At what biaxial strain in the (10-10) plane is the phonon-limited resistivity at 300 K of YB2 (P6/mmm) equal to 15.6 μΩ cm, within 0.1 μΩ cm? r2SCAN calculations in the unnamed code give the answer. Runs are possible only at the following settings: -1.5, -0.75, 0, +0.75 and +1.5 %.

First run: 0 %, result 14.6 μΩ cm.
The value is below the target. With one run the direction is unknown, so a second run follows at +0.75 %. It gives 15.2 μΩ cm.
The last two results, joined by a straight line, hit the target at about +1.25 %. A run at +1.5 %, the nearest setting, gives 15.8 μΩ cm.
The search ends without a match. The target of 15.6 μΩ cm falls between the results for +0.75 % and +1.5 %, which are adjacent settings, and both miss the tolerance. +1.5 % comes closest at 15.8 μΩ cm. Linear interpolation puts the target near +1.25 %.